## Picking one of the crystals that contain indium by its Young's modulus

Goal: find, among 10 crystals that contain indium, one with a Young's modulus of 164.58 GPa (±4.00 GPa). Each candidate is calculated in turn with SevenNet-l3i5 in SevenNet.

Previous calculations provide the mean nearest-neighbour distance for each candidate, listed below.

\begin{tabular}{lrr}
\hline
candidate & structure & mean nearest-neighbour distance (Å) \\
\hline
ScInSiGeO7 & C2 & 1.7737 \\
MgTaInC & P-6m2 & 2.4280 \\
NaInSnO4 & Pmc2\_1 & 2.1380 \\
ScAl2InO6 & P-3m1 & 1.9411 \\
In2PF & P4/nmm & 2.5674 \\
Y4InCu3 & Im-3m & 3.0987 \\
InPN2O & Cm & 1.7328 \\
TaNb2In & P2/c & 2.7864 \\
Al2GaInP4 & P3m1 & 2.4085 \\
AlGaIn3As5 & Cm & 2.5455 \\
\hline
\end{tabular}

Among crystals that contain indium, those with a larger mean nearest-neighbour distance have mostly had a lower Young's modulus in earlier results. That guides which candidate to try. First candidate Y4InCu3, result 66.17 GPa. Too low. A smaller mean nearest-neighbour distance should help, so the next candidate is Al2GaInP4, with a mean nearest-neighbour distance of 2.4085 Å. It gives 93.31 GPa. As the value fell short of the target, ScAl2InO6, whose mean nearest-neighbour distance is smaller at 1.9411 Å, was calculated next and gave 233.72 GPa. By a linear estimate the target needs a mean nearest-neighbour distance of about 2.1713 Å. I ran NaInSnO4 (2.1380 Å), the nearest remaining, and got 120.26 GPa. Result: nothing found. To reach 164.58 GPa, the crystal would need a mean nearest-neighbour distance in the range 1.9411 Å to 2.1380 Å, judging by the runs so far and the search rule. None of the candidates not yet tried lies there. The closest was NaInSnO4, with 120.26 GPa.